### Adjustment of the mean nearest-neighbour distance of SiC (P3m1) by variation of the strain along [1-100] under uniaxial stress

Sought is the strain along [1-100] under uniaxial stress at which SiC (P3m1) has a mean nearest-neighbour distance of 1.8871 Å (within 0.0008 Å). Calculations with r2SCAN in VASP 6.6.1 are used for this. Runs can be performed at the following settings only: -1, 0, +1 and +2 %.

At 0 %, a value of 1.8843 Å is found in the first run. Because stretching a crystal usually moves its atoms apart, a value that is too low indicates on which side the next setting should lie. The setting +1 % was taken and yielded 1.8876 Å. This result is accepted, as it falls within the tolerance of the target. The search required two runs.